The task is to find the pressure that brings the phonon-limited electron mobility at 300 K of CdSe (zinc blende) to 756.5 cm²/(V s), within 2.0 cm²/(V s), using PBEsol in Quantum ESPRESSO. For the mobility, the bands were fitted to HSE06 in VASP, and the electron–phonon couplings come from a GGA in Quantum ESPRESSO. Our options for the calculation are 0, 1, 2, 3 and 4 GPa. Any answer has to be one of these.

At 3 GPa, the first calculation comes out at 774.3 cm²/(V s).

The result is too high. To find out which way to go, we need a second point, taken at 1 GPa, and it comes out at 762.6 cm²/(V s).

From a linear estimate based on the last two runs, the target should be near 0.0 GPa, so the next run is at 0 GPa, the nearest available, giving 750.2 cm²/(V s).

That leaves us with no match. The neighbours 0 GPa and 1 GPa straddle 756.5 cm²/(V s) without either meeting the tolerance. Closest is 1 GPa, with 762.6 cm²/(V s). If we just draw a straight line between their results, it reaches 756.5 cm²/(V s) around 0.5 GPa.